Our aim is to tune the biaxial strain in the (001) plane until the mean nearest-neighbour distance of SnPbTeS (Pmm2) equals 2.8906 Å within 0.0020 Å, with every step computed using LDA in GPAW. The settings available for the runs are limited to -1, -0.5, 0, +0.5 and +1 %.

We begin at −1 %, where the calculation yields 2.8590 Å.
The result up to this point is too low. It is known that stretching a crystal usually moves its atoms apart, so the setting has to be shifted accordingly, and with −0.5 % the calculation gives 2.8681 Å.
That step was in the right direction but too small, and a run further along at 0 % yields 2.8776 Å.
Drawing a straight line through the two latest results, we expect the target near +0.68 %. We therefore run at +0.5 %, the closest setting available, and obtain 2.8848 Å.
A linear estimate from the last two runs places the target at roughly +0.90 %, so the next run is at the nearest available setting, +1 %. It gives 2.8907 Å.
With this result inside the tolerance, the search stops, having taken five runs in total.

The following table brings together all of these runs and keeps them in the order in which they were made.

| strain (%) | mean nearest-neighbour distance (Å) |
|---|---|
| −1 | 2.8590 |
| −0.5 | 2.8681 |
| 0 | 2.8776 |
| 0.5 | 2.8848 |
| 1 | 2.8907 |